# Screening crystals that contain titanium by minimum direct gap

Which of 10 crystals that contain titanium has a minimum direct gap of 3.708 eV, within 0.100 eV? The minimum direct gap is calculated with r2SCAN in VASP 6.6.1, one candidate at a time.

The table below gives the known mean atomic mass of each candidate.

```
candidate	mean atomic mass (u)
HfTiPb2O6 (I4/m)	74
Ti2GaPt2Sb (I-42d)	113
CsLuTi2O6 (Amm2)	50
Zr2HfTiO8 (Amm2)	45
BaNaTiBiO6 (F-43m)	51
TiSiO4 (Pmma)	23
TiO2 (P4_12_12)	27
TiPbBi2O6 (Pmm2)	77
ZrTiPb2O6 (Pmm2)	65
TiZnO3 (I4/mcm)	32
```

Earlier results for crystals that contain titanium show that those with a higher mean atomic mass mostly have a smaller minimum direct gap, which helps guide the choice. We start with TiZnO3. Its minimum direct gap comes out at 2.094 eV. Since the value falls short, we turn to TiSiO4, with a lower mean atomic mass of 23 u. The result is 3.847 eV. Using a linear estimate, a mean atomic mass of about 24 u should hit the target. The best match left is TiO2, with 27 u, and its result is 3.765 eV. This crystal fits the target, and the search ends here.